Finding the pressure that gives YTlAu2 (Heusler) a chosen Fermi velocity

The aim is to find the pressure at which YTlAu2 (Heusler) has a Fermi velocity of 8.467 ×10⁵ m/s, to within 0.007 ×10⁵ m/s. Each trial setting is calculated with LDA using Quantum ESPRESSO. The structures were not relaxed with the method used for these calculations. They come from an earlier relaxation with r2SCAN. Runs are available at 0, 0.5, 1 and 1.5 GPa and at no other settings.

The first run, at 0 GPa, gives 8.416 ×10⁵ m/s. With the starting setting at the edge of what is available and its result below the target, the search can only proceed in one direction. It moves to 1 GPa, where the calculation returns 8.512 ×10⁵ m/s. Drawing a straight line through the last two points puts the target near 0.53 GPa. We run the closest available setting, 0.5 GPa, and obtain 8.464 ×10⁵ m/s. This is within the tolerance, so the search is complete.

All runs discussed so far are collected in the following table, in the order they were carried out.

| pressure (GPa) | mean Fermi velocity (×10⁵ m/s) |
|---|---|
| 0 | 8.416 |
| 1 | 8.512 |
| 0.5 | 8.464 |